We want the strain along [11-20] under uniaxial stress at which BaSi2 (CdI2 type) has a uniaxial stress of −0.8 GPa, within 0.2 GPa. To find it, runs are made with r2SCAN in VASP 6.6.1. The choice of settings is limited to -1.6, -0.8, +0.8 and +1.6 %, and no further values can be calculated.

The first run, at +1.6 %, gives 1.4 GPa.

The value so far is too high. Since more stretching needs more tensile stress, the next setting to try is +0.8 %, which gives 0.7 GPa.

From the last two runs, a linear estimate places the target near −0.91 %. The run at −0.8 %, the nearest available, yields −0.8 GPa.

With −0.8 GPa at −0.8 %, the result is close enough to −0.8 GPa, and the search ends after three runs.